Among 12 crystals that contain lead, I looked for one with a minimum direct gap of 2.21 eV, within 0.10 eV. I calculated the minimum direct gap with PBEsol in VASP, one candidate at a time.

Earlier calculations give the volume per atom for all candidates. I list them below.

| candidate | volume per atom (Å³) |
|---|---|
| Y2ZrPbO6 (R32) | 14.70 |
| Hg2Pb2Te3Se (Pm) | 32.99 |
| ZnWPb2O6 (Fm-3m) | 12.70 |
| Cd4Pb2SeS5 (P3m1) | 28.15 |
| LiPbBr3 (cubic perovskite) | 39.81 |
| Hg2PbSeS2 (I-4m2) | 29.58 |
| ScTaPb2O6 (Fm-3m) | 13.25 |
| CdPbSe2 (P6_3mc) | 29.46 |
| LaTa3Pb3O12 (R3m) | 13.14 |
| Mg2Pb2Te3Se (Fmm2) | 37.42 |
| CsPbBr3 (Amm2) | 39.25 |
| BaSi2PbO6 (Amm2) | 13.84 |

For crystals that contain lead, the earlier data suggest a pattern: the volume per atom and the minimum direct gap mostly move in opposite directions. So when I needed a smaller minimum direct gap, I looked at candidates with a larger volume per atom.

1. The search began with BaSi2PbO6, which gave a minimum direct gap of 3.34 eV.
2. To bring the value down, I turned to a crystal with a larger volume per atom. That was Cd4Pb2SeS5, at 28.15 Å³, which gave 1.11 eV.
3. Too low. I picked Y2ZrPbO6 next, with a smaller volume per atom of 14.70 Å³, and obtained 1.93 eV.

The search ended with no crystal found. From the rule I followed and the values collected so far, I expected the volume per atom of the wanted crystal to fall between 13.84 Å³ and 14.70 Å³. No candidate left untried has a volume per atom in that interval. Of the crystals I did compute, Y2ZrPbO6 came closest, with 1.93 eV.